I looked for the biaxial strain in the (001) plane at which the maximum atomic spin moment of MnB (Cmcm) hits 2.930 μB (tolerance 0.008 μB), using HISS in the unnamed code. Geometries come from an earlier relaxation with PBEsol. Runs are only available at 0, +1, +2 and +3 %.

First run at 0 %, result 2.878 μB.

The value from the first run, at the edge of the available settings, is too low. That leaves one direction only, and +1 % gives 2.930 μB. Close enough to 2.930 μB, so that ends the search after two runs.